### Matching a desired maximum zone-centre phonon frequency without LO shift among crystals that contain yttrium

One of 11 crystals that contain yttrium is wanted with a maximum zone-centre phonon frequency without LO shift of 125 cm⁻¹, within 20 cm⁻¹. Candidates are calculated one at a time with MACE-MPA-0, using MACE.

Earlier calculations already provide the bulk modulus of each candidate, listed in the table below.

\begin{tabular}{lr}
\hline
candidate & bulk modulus (GPa) \\
\hline
Y2ScN3 (P-3m1) & 173.54 \\
YTlGe (Cmcm) & 55.98 \\
LaY3Si6N8O6 (Cm) & 164.84 \\
LiYCu4 (F-43m) & 73.08 \\
YTaO4 (C2/m) & 143.45 \\
YScTa2O8 (P2) & 144.66 \\
SrYCo4C4 (F222) & 182.85 \\
Ba2YTaO6 (P4/mmm) & 126.56 \\
YGa2 (P6/mmm) & 73.68 \\
YInSeO (R3m) & 50.87 \\
YMg2PO6 (Cc) & 103.61 \\
\hline
\end{tabular}

Among crystals that contain yttrium, the bulk modulus and the maximum zone-centre phonon frequency without LO shift tend to rise together in earlier results, so a higher bulk modulus points to a higher maximum zone-centre phonon frequency without LO shift. This helps decide where to look. First in line is YMg2PO6, with a calculated maximum zone-centre phonon frequency without LO shift of 859 cm⁻¹. Being too high, the result points towards a lower bulk modulus, so YTlGe is tried next. Its bulk modulus is 55.98 GPa, and it yields 136 cm⁻¹. This result is close enough to the target of 125 cm⁻¹, which makes this crystal the one sought.